The density of TlCl (rock salt) is to reach 5.69 g/cm³, within 0.01 g/cm³, by choice of the strain along [001] under uniaxial stress. Runs use PBE in Quantum ESPRESSO 7.5. Calculations can be run at 0, +0.75, +1.5 and +2.25 % only.

Starting at +0.75 % gives 5.72 g/cm³. So far the result is too high, and because stretching a crystal usually lowers its density, the search moves to +1.5 %: 5.69 g/cm³. That is close enough to the target, so the search stops here.